Goal: find, among 11 crystals that contain niobium, one with an effective electron mass of 0.503 mₑ (±0.040 mₑ). Each candidate is calculated in turn with WC in SIESTA 5.4.2. Previous calculations provide the band gap for each candidate, listed below.

```
candidate          structure  band gap (eV)
NbPO5                   C2/c           2.83
LiTaNbAgO6                R3           2.01
KNbO3                    R3m           1.84
Sr2ScNbO6               Amm2           1.22
TaNbAg2O6                R-3           1.38
NbCuO3                  R-3c           0.36
TaNbP2O10               P4mm           3.08
KNbO3       cubic perovskite           1.40
NbPO5                 P4/nmm           3.11
TaNbAg2O6                 R3           1.54
Nb2MoO8                 Cmm2           1.14
```

Among crystals that contain niobium, those with a larger band gap have mostly had a larger effective electron mass in earlier results. That guides which candidate to try.

1. First candidate Nb2MoO8, result 1.148 mₑ.
2. Since the value is too high, the next candidate is NbCuO3, whose band gap is smaller (0.36 eV). Result: 0.499 mₑ.

This crystal fits, so the search stops.